The density is to be calculated, candidate by candidate, for 13 crystals of space group P2_1/m that contain selenium until one matches 7.29 g/cm³ within 0.10 g/cm³. All runs use rev-vdW-DF2 in VASP.

The mean atomic mass of each candidate is already known and listed below.

| candidate | mean atomic mass (u) |
|---|---|
| Mo2Te3Se | 108.9 |
| ZrSe3 | 82.0 |
| Ge3SnSe4 | 81.6 |
| PdSeO3 | 46.7 |
| HfTiTeSe3 | 98.5 |
| WMoSe3S | 91.5 |
| PbSeO3 | 66.8 |
| Re2Te3Se | 139.0 |
| Mo2SeS3 | 61.2 |
| HfPtSe4 | 114.9 |
| Ge2TeSe | 88.0 |
| TiPtSe4 | 93.1 |
| PtSnSe4 | 104.9 |

Guided by earlier results for crystals of space group P2_1/m that contain selenium, in which the density is mostly higher where the mean atomic mass is higher, the search proceeds accordingly.

We start with Re2Te3Se, which gives 9.46 g/cm³. Since the value lies above the target, we choose HfTiTeSe3, a crystal with a lower mean atomic mass (98.5 u). It returns 6.72 g/cm³. The result falls short of the target. We turn to Mo2Te3Se, whose mean atomic mass is higher at 108.9 u, and obtain 7.34 g/cm³. With the target of 7.29 g/cm³ met, this crystal is the one sought, found after three runs.